The biaxial strain in the (010) plane is sought at which WMo3Te8 (Pmm2) has a strain normal to the plane of −0.59 %, with a tolerance of 0.10 %. Calculations with r2SCAN+rVV10 in VASP 6.6.1 decide the question. Runs can be performed at -2, -1, +1 and +2 %, and at no other setting.

At +2 % the calculation yields −1.02 %. The current result is too low, and a crystal that is stretched in a plane usually gets thinner across it. The search therefore moves to +1 %. Result: −0.52 %.

The deviation from −0.59 % is within the tolerance. The search is complete after two runs. An interpolation between the runs puts the setting that gives exactly −0.59 % near +1.14 %.